Biaxial strain in the (100) plane at which BeO (P4_2/mnm) attains the wanted volume per atom

Sought is the biaxial strain in the (100) plane at which BeO (P4_2/mnm) has a volume per atom of 7.410 Å³, within 0.010 Å³. Calculations with mBEEF in VASP are used. Runs are restricted to 0, +1, +2 and +3 %, and no other settings can be used.

The first run, at 0 %, gives 7.124 Å³. It is known that stretching a crystal usually gives it more volume. With the current value too low, +2 % was therefore chosen next, and 7.312 Å³ was obtained.

The linear estimate based on the last two runs is +3.0 %. Taking the nearest available setting, +3 %, yields 7.408 Å³. This result lies within the tolerance of the target value, so no further runs were made.